At which strain along [100] under uniaxial stress does the density of Si3GeO8 (P2/m) come to 4.717 g/cm³, within 0.004 g/cm³? Calculations with PET-OMat-S in UPET answer this. Only the settings -3.6, -2.4, -1.2 and 0 % are available for this search.

The initial setting is 0 %, and the result is 4.663 g/cm³. The value so far is too low. Since stretching a crystal usually lowers its density, the search moves to -2.4 %, which gives 4.719 g/cm³. With this result inside the tolerance, the search concludes after two runs. The runs, interpolated, reach exactly 4.717 g/cm³ at about -2.31 %.